To determine the biaxial strain in the (0001) plane that gives Y2O3 (P-3m1) a mean nearest-neighbour distance of 2.280 Å (within 0.002 Å), I performed calculations with PBEsol in VASP. The available data are limited to the settings 0, +0.8, +1.6 and +2.4 %.

I started the search at +0.8 %, where the value comes out as 2.269 Å.
It is known that stretching a crystal usually moves its atoms apart. With the current value too low, this points me towards +2.4 %, where the result is 2.292 Å.
The straight line through the previous two results meets the target near +1.57 %. I chose +1.6 % as the closest setting and obtained 2.280 Å.
That is close enough to 2.280 Å, and the search is complete.